**Selecting from crystals that contain oxygen by mean nearest-neighbour distance**

The question is which of 9 crystals that contain oxygen has a mean nearest-neighbour distance of 1.863 Å, within 0.020 Å. The mean nearest-neighbour distance is calculated with LDA in GPAW 26.7.0, one candidate at a time. The mean atomic mass of each candidate is already known and is listed below.

```
candidate                  mean atomic mass (u)
Mg2SiGeO6 (R3)                             24.5
In2SiGeO7 (Cm)                             40.2
NaNbO3 (P4mm)                              32.8
CaSnO3 (cubic perovskite)                  41.4
SnO (P4/nmm)                               67.4
SbAsO4 (I4_1/a)                            43.4
Hf3TiO8 (P-43m)                            59.3
SiO2 (rutile)                              20.0
CsCeO2 (P4/mmm)                            76.3
```

Among crystals that contain oxygen, a higher mean atomic mass has mostly come with a larger mean nearest-neighbour distance in earlier results, which guides the selection. The calculation for In2SiGeO7, taken first, yields 1.759 Å. Since the result is too low, SbAsO4 is taken next, with its higher mean atomic mass of 43.4 u. It gives 1.820 Å. This result is too low, so a crystal with a higher mean atomic mass is taken next: Hf3TiO8, with a mean atomic mass of 59.3 u. It gives 1.977 Å. The results so far, together with the rule that guided the search, place the mean atomic mass of the wanted crystal between 43.4 u and 59.3 u, yet no untried candidate falls in that interval. The closest result, 1.820 Å, belongs to SbAsO4, and the search ends here after three runs.